**Fermi velocity of ReTeS (R3m) as a function of pressure**

For ReTeS (R3m), the pressure is sought at which the Fermi velocity equals 3.49 ×10⁵ m/s, with a tolerance of 0.02 ×10⁵ m/s. The values are obtained from calculations with r2SCAN+rVV10 in VASP. The calculations rest on crystal structures obtained beforehand by relaxation with PBE+D3(BJ). Calculations can be performed only at the following settings: 0, 1.5, 3 and 6 GPa.

The search begins at 0 GPa, where the result is 3.36 ×10⁵ m/s. A result below the target at the outermost setting leaves only one direction open for the search. The calculation proceeds to 1.5 GPa, which gives 3.49 ×10⁵ m/s. The result is therefore close enough to the target of 3.49 ×10⁵ m/s, and the search ends after two runs.